### Finding the share of Si replaced by Ge that gives AlCo2Si2 (P-3m1) a set mean nearest-neighbour distance

The share of Si replaced by Ge is sought at which the mean nearest-neighbour distance of AlCo2Si2 (P-3m1) comes to 2.270 Å (tolerance 0.005 Å). Method: PBEsol in VASP. Runs are possible only at 0, 25, 50, 75 and 100 %.

A first run at 50 % yields 2.323 Å. The value exceeds the target. A second run at 75 %, to find the direction, gives 2.337 Å. Reversing direction, the run at 25 % gives 2.294 Å. The trend is right but too small, so 0 % follows and gives 2.272 Å. The result is close enough to 2.270 Å, so the search is complete after four runs.